I wanted to know at which share of Zn replaced by Mg the density of Zn2SeS (P-4m2) reaches 3.772 g/cm³, within 0.100 g/cm³. I answered this with calculations using PET-OMat-S+D3(BJ) in UPET. I can only run the calculation at the following settings: 0, 25, 50, 75 and 100 %.

I started at 75 %, which gives 3.219 g/cm³.

That is too low, and one run does not show which way to go, so I made a second run at 50 %. It gives 3.706 g/cm³. With this result the search is finished, after two runs in total.